Matching the maximum zone-centre phonon frequency without LO shift of GaBi (zinc blende) to a target by changing the biaxial strain in the (110) plane

The aim is to find the biaxial strain in the (110) plane at which GaBi (zinc blende) has a maximum zone-centre phonon frequency without LO shift of 177 cm⁻¹, to within 1 cm⁻¹. Calculations use PBE in GPAW 26.7.0. Runs are possible only at -3, -2, -1 and 0 %.

First run: 0 %, giving 171 cm⁻¹.

The search started at an end of the range. That result is too low. The remaining settings all lie on one side. We run -2 % next and obtain 180 cm⁻¹.

A straight line through the last two runs reaches the target at about -1.3 %. The nearest available setting is -1 %. It gives 175 cm⁻¹.

The results for -2 % and -1 % lie on either side of 177 cm⁻¹. The two settings are neighbours, and both results miss the tolerance. -1 % is the closest, with 175 cm⁻¹. A straight line between the results reaches the target at roughly -1.4 %.